Which of the crystals with the rock-salt structure reaches the wanted elastic constant C12?

Among 12 crystals with the rock-salt structure, we look for an elastic constant C12 of 48 GPa within 4 GPa, running MACE-MPA-0 calculations in MACE for one candidate at a time. Earlier calculations give the volume per atom for each candidate, as the table lists.

```
candidate  volume per atom (Å³)
ScC                        12.8
GeO                        13.7
NaH                        14.4
SrO                        17.6
ScAs                       20.7
BaO                        21.8
ScSb                       25.6
SnN                        14.8
CrN                         8.7
AsTe                       25.9
LaSe                       28.4
CdS                        20.9
```

The choice follows a trend from earlier results for crystals with the rock-salt structure: where the volume per atom is larger, the elastic constant C12 is mostly lower. The first candidate is LaSe, and its elastic constant C12 comes out at 20 GPa. The last value lies below the target, so the next candidate needs a smaller volume per atom. We choose ScSb (25.6 Å³), which gives 23 GPa. To bring the value up, we take BaO, a crystal with a smaller volume per atom of 21.8 Å³. The result is 39 GPa. The linear estimate through the last two points is a volume per atom of 19.7 Å³. The nearest candidate still open is ScAs, with 20.7 Å³. The result is 32 GPa. ScAs does not follow the rule of thumb: its result moves away from the target. Other factors besides volume per atom play a part, and we keep searching. To bring the value up, we take SrO, a crystal with a smaller volume per atom of 17.6 Å³. The result is 46 GPa. With this result the crystal matches 48 GPa, and the search stops after five runs.